This search looks for the biaxial strain in its plane at which the density of states near the Fermi level of HfVS4 (single layer) equals 0.60 states/eV per atom, with a tolerance of 0.01 states/eV per atom. The calculations are done with PBEsol in GPAW. Only the settings 0, +1, +2 and +4 % can be computed.

Run one is made at 0 % and gives 0.47 states/eV per atom.

A value too low at the extreme setting leaves settings on one side only. Of these, +2 % comes next. Its result is 0.52 states/eV per atom.

By a linear estimate from the two most recent runs, the target lies at about +5.2 %. At +4 %, the nearest available setting, the result is 0.60 states/eV per atom.

This is within the tolerance, and the search ends.